**Tuning the density of states near the Fermi level of VW2CN2 (Amm2) by thickness of a film with (010) faces**

The workflow varies the thickness of a film with (010) faces for VW2CN2 (Amm2). It stops when the calculated density of states near the Fermi level is within 0.010 states/eV per atom of 0.427 states/eV per atom. All runs use r2SCAN+rVV10 in VASP 6.6.1. The calculations start from structures that had already been relaxed with PBEsol. Only the settings 4.3, 5.7, 7.1 and 8.5 Å are available for runs.

A first calculation is made at 4.3 Å. It returns 0.696 states/eV per atom. With 5.7 Å, the second run gives 0.578 states/eV per atom. It is chosen because the first run, made at the end of the range, gave a value that is too high. Only one side of the range was left to search. The direction was right, but the step was too small. A run at 7.1 Å, further along, follows. The result is 0.504 states/eV per atom. The change moved the value toward the target without reaching it. The next run continues in the same direction, at 8.5 Å. It gives 0.433 states/eV per atom. The result matches the target of 0.427 states/eV per atom within the tolerance. No further runs are needed.